**Searching among crystals that contain manganese for a chosen formation energy**

To find which of 10 crystals that contain manganese reaches a formation energy of -2.59 eV/atom within 0.10 eV/atom, candidates are calculated in turn with PBEsol in VASP 6.6.1. Each candidate's mean atomic mass, which is already available, is given in the table below.

| candidate | structure | mean atomic mass (u) |
|---|---|---|
| MnFePd6 | Fm-3m | 94 |
| Mn3BN3 | P4/mmm | 31 |
| LiNbMnO4 | P4_322 | 31 |
| MnAs | NiAs type | 65 |
| MnSb | zinc blende | 88 |
| MnAl2O4 | spinel | 25 |
| MnFe2Pd8Pt | Pmm2 | 101 |
| Sr2MnO3 | C2/c | 46 |
| Mn2CdCuSb2 | R3m | 88 |
| MnFe2O4 | F-43m | 33 |

In earlier results for crystals that contain manganese, candidates with a higher mean atomic mass have mostly had a higher formation energy. This is used here to narrow the choice.

For MnAs, the first candidate, the result is -0.24 eV/atom. Since the last result is too high, MnAl2O4 is chosen next for its lower mean atomic mass of 25 u. The calculation gives -2.65 eV/atom. Its result matches the target of -2.59 eV/atom within the tolerance, so the search stops after two runs with this crystal.